Search over biaxial strain in the (010) plane for a target volume per atom of HfWO5 (Pmn2_1)

We search for the biaxial strain in the (010) plane that brings the volume per atom of HfWO5 (Pmn2_1) to 14.41 Å³ ± 0.01 Å³, using PET-OMat-S in UPET. Calculations are available only at -1, -0.5, 0 and +0.5 %.

A first calculation at -0.5 % returns 14.50 Å³.

The search moves to -1 %, because the value is too high and stretching a crystal usually gives it more volume. The result there is 14.41 Å³.

With the result this close to 14.41 Å³, within the tolerance, no further runs are needed. The search took two runs.